## Lattice parameter a of Si5Ge6Sn (Pm) as a function of share of Ge replaced by C, and where it meets the target

The question here is at which share of Ge replaced by C the lattice parameter a of Si5Ge6Sn (Pm) reaches 5.77 Å, within 0.07 Å. I answered it with PBEsol calculations in VASP. I should say that runs are possible at 0, 16.7, 83.3 and 100 % and at nothing in between.

The first run was at 0 %, with a result of 6.90 Å.

Next comes 83.3 %, with a result of 5.76 Å. The reason for this choice is that the first run, at an end of the available settings, gave a value that was too high, which leaves only one side open.

This result is close enough to 5.77 Å, so no further runs are needed. The search took two runs in total.